In this example we search 13 crystals that contain phosphorus for an estimated Vickers hardness of 5.6 GPa, allowing 0.1 GPa, and we calculate the estimated Vickers hardness of one candidate at a time with PBEsol in the unnamed code. The table below gives the bulk modulus of every candidate, taken from earlier calculations.

| candidate | bulk modulus (GPa) |
|---|---|
| Al4GaP5 (R3m) | 86.5 |
| Al4AsP3 (Amm2) | 83.0 |
| AlIn2As2P (Cm) | 64.8 |
| In7Sb2As4P (R3m) | 52.0 |
| AlGa2AsP2 (P3m1) | 80.4 |
| AlGaSbP (I-4m2) | 66.0 |
| Ga5As4P (Imm2) | 72.2 |
| GaIn3As2P2 (Pm) | 62.5 |
| Ga3As2P (P3m1) | 74.1 |
| AlGa2In3Sb4P2 (C2) | 54.0 |
| Al2GaInP4 (Pm) | 80.4 |
| B3AsPN (P3m1) | 182.0 |
| AlGa4As2P3 (R3m) | 78.8 |

Since earlier results for crystals that contain phosphorus mostly pair a higher bulk modulus with a higher estimated Vickers hardness, we can use the bulk modulus to steer the search among these candidates.

For the first candidate, Ga3As2P, the estimated Vickers hardness comes to 7.0 GPa. As the last result is too high, we pick GaIn3As2P2, whose bulk modulus of 62.5 GPa is lower, and find 4.7 GPa. A linear estimate from the last two results places the target near a bulk modulus of 67.0 GPa. Among those left, AlGaSbP comes closest with 66.0 GPa, and the calculation gives 5.6 GPa. Since this is within the tolerance of the target, this crystal is the one we were looking for.